Searching among crystals that contain beryllium for a chosen refractive index at 193 nm

Which of 12 crystals that contain beryllium has a refractive index at 193 nm of 3.6, to within 0.1? To find out, the refractive index at 193 nm is calculated for one candidate at a time with r2SCAN in VASP.

The table that follows sets out the band gap for each candidate, taken from earlier calculations.

| candidate | structure | band gap (eV) |
|---|---|---|
| BeGeP2 | I-42d | 1.15 |
| Zn3Be2TeS4 | R3m | 1.89 |
| ZnBeSi2As4 | I-42m | 0.79 |
| BeO | P4_2/mnm | 8.05 |
| Mg3BeGe4P8 | C2 | 1.38 |
| BeS | P4_2/mnm | 3.76 |
| ZnBePb2As4 | I-42m | 0.00 |
| Be4SO3 | Imma | 4.82 |
| MgBe3Ge4P8 | C2 | 1.27 |
| MgBeGe2P4 | I-4 | 1.49 |
| Be8S7O | Imm2 | 3.21 |
| ZnBeSn2As4 | I-42m | 0.47 |

Earlier results for crystals that contain beryllium show that those with a larger band gap mostly have a higher refractive index at 193 nm as well, which helps to guide the choice.

We start with BeS, which gives 4.0. To bring the value down, the next choice has a smaller band gap: Zn3Be2TeS4, at 1.89 eV, giving 3.0. A linear estimate from the two latest results places the target at about 3.01 eV in band gap. Be8S7O, at 3.21 eV, is the closest remaining candidate, giving 3.6. This is the crystal being sought, so the search ends here.